The aim is to identify, among 9 crystals that contain gallium, a crystal whose minimum direct gap is 0.58 eV to within 0.07 eV. Candidates are calculated one after another with LDA using CP2K 2026.2.

Each candidate's volume per atom has already been calculated. The values are given in the table below.

| candidate | structure | volume per atom (Å³) |
|---|---|---|
| AlGaSbAs | P3m1 | 25.0 |
| GaInTl2Se4 | I-42m | 25.5 |
| Al4GaBN6 | Cm | 9.6 |
| Al2GaIn2As5 | Imm2 | 24.2 |
| Al2GaP3 | P3m1 | 19.9 |
| YGaCu2S4 | I-4 | 19.7 |
| AlGa2Sb3 | Imm2 | 28.0 |
| GaN | wurtzite | 11.2 |
| GaInSeS2 | Cmc2_1 | 22.5 |

For crystals that contain gallium, earlier results indicate that volume per atom and minimum direct gap mostly move in opposite directions. Candidates with a larger volume per atom are therefore expected to have a smaller minimum direct gap. GaInSeS2 is taken first. Its minimum direct gap comes out as 1.41 eV. The value is above the target. Next comes a crystal with a larger volume per atom: GaInTl2Se4, at 25.5 Å³. Its result is 0.16 eV. The straight line through the two most recent results reaches the target at a volume per atom of about 24.5 Å³. Al2GaIn2As5, whose volume per atom of 24.2 Å³ is nearest, yields 0.55 eV. The search therefore ends with this crystal, having required three runs in total.